The goal is a surface energy of 4.055 J/m² for ZrHf4C5 (C2/m), within 0.003 J/m². We vary the thickness of a film with (100) faces and calculate with PET-MAD-S 1.6 in UPET 0.3.1. Calculations are available only at 4.7, 9.4, 14.1 and 18.9 Å.

The first run, at 14.1 Å, gives 4.047 J/m². This is too low. One run does not show which way to go. A second run at 18.9 Å gives 4.041 J/m².

This step went in the wrong direction. At 9.4 Å, on the other side, the result is 4.054 J/m². It matches the target of 4.055 J/m² within the tolerance. No further runs are needed.

A full list of the runs, in order, is given below.

| thickness (Å) | surface energy (J/m²) |
|---|---|
| 14.1 | 4.047 |
| 18.9 | 4.041 |
| 9.4 | 4.054 |